This entry looks for the strain along [001] under uniaxial stress at which YAlGaN3 (Cm) has a volume per atom of 12.61 Å³, within 0.01 Å³. The runs use PET-MAD-S 1.6+D3(BJ) in UPET 0.3.1. Only -1.5, -0.75, 0, +0.75 and +1.5 % can be used as settings.

Starting at 0 % gives a value of 12.69 Å³. The value so far is too high. It is known that stretching a crystal usually gives it more volume. The next setting is therefore -1.5 %. It gives 12.61 Å³. This is within the tolerance of the target. The search ends.